The aim is to find the biaxial strain in the (100) plane that brings the in-plane stress of YTaO4 (P2/c) to −4.7 GPa, within 0.8 GPa. This is done by a sequence of calculations with PBEsol in VASP. The settings open to calculation are restricted to -3, -1.5, +1.5 and +3 %.

A first calculation is made at −3 %, giving −9.1 GPa. The value obtained so far is too low. Since more stretching needs more tensile stress, the next run is made at −1.5 %, which gives −4.3 GPa. This is within the tolerance, and the search ends.